### Search over strain along [100] under uniaxial stress for a chosen minimum direct gap of Zn8Cd2TeSeS8 (Pm)

I search for the strain along [100] under uniaxial stress that gives Zn8Cd2TeSeS8 (Pm) a minimum direct gap of 0.633 eV (tolerance 0.007 eV), calculating with PBEsol in VASP 6.6.1. The settings available to me are -1.5, -0.75, 0, +0.75 and +1.5 %, and no others.

I start at 0 %, which gives 0.565 eV.

This falls short of the target. I do not yet know the direction, so the second run is at +1.5 %. Result: 0.493 eV.

The linear estimate from the last two runs is about −1.42 %. Nearest setting available: −1.5 %. Result: 0.634 eV.

Close enough to 0.633 eV. I stop the search after three runs.